Setting the c-axis Drude plasma energy of Ag (fcc) through the biaxial strain in the (001) plane

Runs with PBE in Elk 10.4.9 are to find the biaxial strain in the (001) plane at which the c-axis Drude plasma energy of Ag (fcc) is 9.176 eV, within 0.005 eV. Structures were relaxed beforehand with PBEsol. Runs are possible only at -1.5, -0.75, +0.75 and +1.5 %.

At −1.5 % the result is 9.266 eV. With the first run at an end of the range and its value too high, only one direction is left. Running +0.75 % gives 9.202 eV. A straight line through the last two results points to about +1.66 %. +1.5 % is the nearest setting and gives 9.173 eV. This is within tolerance, and the search ends after three runs.